The question here is which of 13 point defects in crystals that contain sulfur has a change in volume per atom of 1.355 %, within 0.090 %. The change in volume per atom is calculated with MACE-MPA-0 in MACE 0.3.16, one candidate at a time.

For each candidate the distance to the site's neighbours is already known from earlier calculations. These values are collected below.

```
candidate	crystal structure	defect	mean distance to neighbours (Å)
ReMoTe2S2	Imm2	N-doped, cell of 24 atoms	2.0322
YS2	C2/m	Hf-doped, cell of 24 atoms	2.6602
ZnCu2SnSe3S	Cm	As-doped, cell of 32 atoms	2.4418
AlInS3	R3c	Sn-doped, cell of 30 atoms	2.6153
Cd2SeS	P-4m2	P-doped, +3% biaxial strain in the (001) plane, cell of 32 atoms	2.5043
Cu2SiS3	Cmc2_1	As-doped, cell of 36 atoms	2.3430
BaSeS	Cc	As-doped, cell of 24 atoms	2.3805
MgZnSeS	Pmm2	I-doped, cell of 32 atoms	2.8706
NaInS2	R-3m	Cl-doped, cell of 28 atoms	2.9214
MgZn3Hg2S6	Cm	Cu-doped, cell of 24 atoms	2.3089
Ti2CS	P6_3/mmc	N-doped, cell of 32 atoms	2.1633
In2Cu2SeS3	C2	Cl-doped, cell of 32 atoms	2.8383
MoSn3S8	R-3m	12.5% Br	2.9497
```

Earlier results for point defects in crystals that contain sulfur show that those with a larger distance to the site's neighbours mostly have a larger change in volume per atom. This guides the choice of the next candidate.

Starting with I-doped MgZnSeS, we obtain 1.062 %.

Being below the target, this points to a larger distance to the site's neighbours, so we try Cl-doped NaInS2 at 2.9214 Å. It yields 1.400 %.

The result agrees with 1.355 % within the tolerance, so this is the crystal that was sought.